# Which biaxial strain in the (111) plane brings the static permittivity of MgO (rock salt) to a set value?

You vary the biaxial strain in the (111) plane for MgO (rock salt) until its static permittivity comes to 11.24 within 0.10. The calculations run in Quantum ESPRESSO 7.5 with PBEsol. For this task, you pick your runs from -1.5, 0, +1.5 and +3 % and from nothing else.

The first run, at 0 %, gives 10.44. The result falls short of the target. A second run at -1.5 % shows the direction and gives 9.73. From a linear estimate, the target lies at about +1.7 %. You run the nearest setting, +1.5 %, which gives 11.30. With this result the search is complete.